Density of Sn2SeS (R-3m) as a function of biaxial strain in the (11-20) plane

The aim is the biaxial strain in the (11-20) plane giving Sn2SeS (R-3m) a density of 5.55 g/cm³, within 0.01 g/cm³, found by PET-OMat-S calculations in UPET. Results are available solely for -1.5, -1, -0.5 and 0 %.

Run one, at 0 %, gives 5.49 g/cm³. The value so far is too low. Since stretching a crystal usually lowers its density, the next run uses -0.5 %, which gives 5.52 g/cm³. By a straight line through the two latest runs, the target lies at about -1.00 %, so -1 % is next, giving 5.55 g/cm³. The target of 5.55 g/cm³ is thus met within the tolerance.

The following table lists all runs in chronological order.

| strain (%) | density (g/cm³) |
|---|---|
| 0 | 5.49 |
| -0.5 | 5.52 |
| -1 | 5.55 |